## Biaxial strain in the (001) plane as a control parameter for the density of SrF2 (fluorite)

At which biaxial strain in the (001) plane does the density of SrF2 (fluorite) reach 4.497 g/cm³, within 0.006 g/cm³? This section answers the question with PBEsol calculations in Quantum ESPRESSO. Calculations are available only at -2.25, -1.5, -0.75 and 0 %.

Beginning at 0 %, the calculation returns 4.372 g/cm³.

It is known that stretching a crystal usually lowers its density. Given a result that is too low, the search continued with -1.5 %, which gave 4.455 g/cm³.

A straight line through the previous two results crosses the target at about -2.26 %. Taking the nearest available setting, -2.25 %, yields 4.497 g/cm³.

At -2.25 %, the value is 4.497 g/cm³, within the tolerance of the target. This completes the search after three runs.